# Crystals that contain arsenic: selection by band gap

The aim is to find, among 9 crystals that contain arsenic, one with a band gap of 0.366 eV to within 0.030 eV. Candidates are calculated one after another using PW91 in GPAW. Before these calculations, all structures had been relaxed using PBE.

Each candidate's mean atomic mass, known beforehand, is given in the following table.

| candidate | structure | mean atomic mass (u) |
|---|---|---|
| K2Sn2SbAs | P3m1 | 85.4 |
| AlIn2AsP2 | P3m1 | 65.6 |
| AlGaIn2AsP3 | Pm | 61.8 |
| TlAsF6 | R-3 | 49.2 |
| Ga5InAs3P3 | P31m | 65.1 |
| GaInAsN | R3m | 68.4 |
| Ga4AsN3 | P3m1 | 49.5 |
| Cd2AsCl | R-3m | 83.8 |
| In6As | R-3m | 109.1 |

For crystals that contain arsenic, earlier results indicate that the band gap is mostly smaller where the mean atomic mass is higher. This trend guides the choice. The search starts with Cd2AsCl, whose band gap is found to be 0.000 eV. Since the result falls short of the target, the next candidate is GaInAsN, with a lower mean atomic mass of 68.4 u. Its result is 0.000 eV. Because the last result is too low, Ga5InAs3P3 is chosen next for its lower mean atomic mass, 65.1 u. It yields 0.354 eV. With this value inside the tolerance, the search is complete after three runs.